Share of Ge replaced by C required for a target shear modulus in Ge (diamond)

This section determines the share of Ge replaced by C for which Ge (diamond) has a shear modulus of 94 GPa, with a tolerance of 10 GPa. The calculations were done with SevenNet 0.13.0 at the SevenNet-0 level. Calculations are available only at the following settings: 0, 50, 87.5 and 100 %.

The search starts at 100 %, with a result of 274 GPa.

Run 1 was made at an extreme setting. Its result exceeds the target, which leaves the settings on one side as the only candidates. 87.5 % follows and yields 209 GPa.

A straight line through the last two points meets the target at about 65 %, so the next run is at 50 %, the nearest available setting. It gives 96 GPa.

The deviation from the target is within the tolerance, which ends the search.